Task: among 11 crystals that contain sodium, find one with an effective electron mass of 0.85 mₑ to within 0.02 mₑ. Candidates are calculated one after another with PBE in VASP.

For a start, here is the band gap of each candidate from earlier calculations.

```
candidate           band gap (eV)
KNa2Au3Sb2 (R3m)            0.362
NaCrP2S7 (C2)               1.222
Cs2NaBiF6 (Fm-3m)           5.033
Na2InBr2Cl (P3m1)           2.901
NaYS2 (R-3m)                2.312
NaAlGaAgO4 (P-3m1)          0.374
NaLiC2 (Imm2)               3.475
Na3SbSe2S2 (Fmm2)           1.370
Na5LiF6 (P-3m1)             6.246
Na3LiBrCl3 (Imm2)           4.426
NaLiS2 (P-6m2)              1.172
```

Earlier work on crystals that contain sodium suggests a rule of thumb: where the band gap is larger, the effective electron mass is mostly larger too. We follow it here.

1. Starting with NaAlGaAgO4: 0.38 mₑ.
2. Below target. Next is Na3SbSe2S2, with a larger band gap (1.370 eV). Result: 0.75 mₑ.
3. That falls short. Trying a larger band gap with NaYS2 (2.312 eV) gives 0.57 mₑ.
4. That went the wrong way for NaYS2. Band gap clearly isn't the whole story, but the search goes on. To raise the result, a candidate with a larger band gap was selected: Na2InBr2Cl, with 2.901 eV. It gives 0.84 mₑ.

This is the crystal we were looking for, found after four runs.